Finding a crystal of the required density among crystals that contain sulfur

The question is which of 10 crystals that contain sulfur has a density of 2.56 g/cm³, to within 0.20 g/cm³. The density is calculated for one candidate at a time with vdW-DF-cx in SIESTA 5.4.2.

Known values of mean atomic mass for all candidates:

| candidate | mean atomic mass (u) |
|---|---|
| Cu2ZnSnS4 (I-4) | 54.9 |
| CaS (rock salt) | 36.1 |
| PtS2 (CdI2 type) | 86.4 |
| ZnPbS2 (Cm) | 84.2 |
| W3MoTe6S2 (Pm) | 123.1 |
| PtSnS4 (P2/m) | 73.7 |
| ZnCdSeS (P3m1) | 72.2 |
| Zn2SeS (Pmn2_1) | 60.4 |
| NbWSeS3 (Pmm2) | 75.3 |
| MgBe3Te2S2 (R3m) | 46.3 |

Earlier results for crystals that contain sulfur show that those with a higher mean atomic mass mostly have a higher density, which guides the choice here. A first run on PtS2 returns a density of 8.19 g/cm³. Above target, hence a candidate with a lower mean atomic mass: CaS, with 36.1 u, giving 2.63 g/cm³. This is the crystal we were looking for, so the search stops here.